The aim is to find, by calculation with PBE in the unnamed code, the pressure for which the volume per atom of RbKCd2O3 (R-3m) equals 26.76 Å³ within 0.30 Å³. Calculations are available at 0, 1, 2 and 3 GPa and at no other settings.

A first calculation is made at 0 GPa and returns 29.65 Å³. It is known that pressure lowers the volume per atom. Given a value that is too high, the search turns to 1 GPa, where the result is 26.86 Å³. With this result inside the tolerance, the search stops here, having taken two runs.